### Locating a target band gap among crystals that contain indium

We want to find, among 10 crystals that contain indium, one whose band gap is 1.27 eV to within 0.10 eV. Each candidate is calculated in turn with HSE06 in the unnamed code. Before these calculations, all structures were relaxed with PBE. We already know the mean atomic mass of every candidate, as the table below shows.

```
candidate	mean atomic mass (u)
AlIn2N3 (P3m1)	49.8
MgAlInO4 (R3m)	32.9
InAgS2 (I-42d)	71.7
YInN2 (P4/nmm)	57.9
LiInTeSe (P3m1)	82.1
ScInN2 (P4/nmm)	46.9
Na12In2CuAgO8 (Amm2)	33.5
In4SbAs3 (P3m1)	100.7
Zn2InCuSe4 (I-42m)	78.1
ScAl2InN4 (P3m1)	33.7
```

The choice is guided by a trend seen in earlier results for crystals that contain indium: a higher mean atomic mass mostly comes with a smaller band gap.

For LiInTeSe, the first candidate, the result is 0.86 eV. That falls short, so a crystal with a lower mean atomic mass is next. For InAgS2, with a mean atomic mass of 71.7 u, we find 1.37 eV. This is the crystal we wanted, and the search ended after two runs.